In this part we want to find the biaxial strain in the (010) plane at which the maximum zone-centre phonon frequency without LO shift of Y2ScInN4 (P2/m) reaches 575 cm⁻¹, within 1 cm⁻¹. To answer this we ran calculations with MACE-MPA-0+D3(BJ) in MACE 0.3.16. The calculations could be done at -1.5, -1, -0.5 and 0 % only.

At 0 %, the result is 573 cm⁻¹. The value from the first run, at the extreme setting, was too low. With only one direction left to go, we moved on to −0.5 %. This run gave 578 cm⁻¹. In the end no setting worked. The settings −0.5 % and 0 % are neighbours, and 575 cm⁻¹ falls between their results, yet both miss the tolerance. The nearest is 0 %, giving 573 cm⁻¹, and a linear interpolation puts the target at roughly −0.20 %.